**Screening elemental crystals for a target Young's modulus**

We screen 11 elemental crystals for a Young's modulus of 102.49 GPa, within 5.00 GPa, calculating one candidate after another with PET-MAD-S 1.6 in UPET 0.3.1. Earlier calculations provide the mean nearest-neighbour distances below for the candidates.

```
candidate  structure  mean nearest-neighbour distance (Å)
Li               fcc                                3.096
Si               R-3                                2.355
Te             Pm-3m                                3.189
Te            P4/mmm                                3.187
Sb               bcc                                3.266
Rh               fcc                                2.689
Pt               fcc                                2.794
Ge          P4_32_12                                2.489
As             Pm-3m                                2.712
Sn          P6_3/mmc                                2.846
Ca               fcc                                3.936
```

Among elemental crystals, a larger mean nearest-neighbour distance has mostly gone with a lower Young's modulus in earlier results. The search uses this as a guide. The first candidate is Li, with a Young's modulus of 21.15 GPa. Since the value falls short of the target, As follows, with a smaller mean nearest-neighbour distance (2.712 Å) and a result of 73.88 GPa. The last two results, joined by a straight line, point to a mean nearest-neighbour distance of about 2.504 Å. The nearest candidate left is Ge (2.489 Å), which gives 101.30 GPa. The result meets the target of 102.49 GPa within tolerance, and the search ends with this crystal after three runs.